Target: a net spin moment per atom of 0.370 μB, within 0.060 μB, among 12 films that contain palladium. Each candidate is calculated in turn using PBE in VASP.

Earlier calculations give the following density of states near the Fermi level for each candidate.

```
candidate        crystal structure                     film  DOS within 0.2 eV of the Fermi level (states/eV per atom)
NiPd5(10-10)                 P-3m1                    7.2 Å                                                      1.857
MnZnPd4(010)                P2_1/m                    4.1 Å                                                      0.446
Fe6CoPd(010)                     –   8 Å, Pd at the surface                                                      0.934
Ni5Pd(100)                    C2/m                   18.6 Å                                                      1.764
MnCo2Pd(110)                  P4mm                    7.8 Å                                                      0.906
Ni3PdPt(100)                     –   8 Å, Pd at the surface                                                      1.616
CuPdRh(0001)                     –  14 Å, Cu at the surface                                                      1.527
FeCo2Ni2Pd(001)                  –  12 Å, Pd at the surface                                                      1.052
MnCoNiPd(110)                 Pmm2                    8.6 Å                                                      0.951
NiPd(110)                   P4/mmm                    7.7 Å                                                      1.729
Co3Ag2Pd(11-20)                  –   8 Å, Pd at the surface                                                      1.189
FePd(11-20)                WC type                    6.8 Å                                                      0.933
```

Earlier results suggest that, within films that contain palladium, the net spin moment per atom is mostly smaller where the density of states near the Fermi level is higher. This informs the next choice.

1. Starting with Co3Ag2Pd(11-20), the calculated net spin moment per atom is 0.946 μB.
2. The last result is too high, so a crystal with a higher density of states near the Fermi level comes next: Ni3PdPt(100), at 1.616 states/eV per atom. It gives 0.598 μB.
3. Too high, so the search moves to a higher density of states near the Fermi level and takes NiPd(110), with 1.729 states/eV per atom. The result is 0.587 μB.
4. As the value is above the target, NiPd5(10-10) is chosen next for its higher density of states near the Fermi level of 1.857 states/eV per atom. It yields 0.399 μB.

This crystal is the one sought, and the search ends.